Finding the biaxial strain in the (0001) plane that gives ZnCdSe2 (P3m1) the wanted volume per atom

We want the biaxial strain in the (0001) plane at which ZnCdSe2 (P3m1) has a volume per atom of 25.53 Å³, within 0.03 Å³. The calculations for this are done with PET-MAD-S 1.6 in UPET. Only the settings -0.5, 0, +0.5 and +1 % can be used for the runs, so we have to pick from this list.

The calculation at 0 % comes first and gives 25.70 Å³.

The value so far is too high. Since stretching a crystal usually gives it more volume, the next run uses -0.5 %, and it gives 25.53 Å³. We have hit the target of 25.53 Å³ closely enough, so no more runs are needed. In total the search took two runs.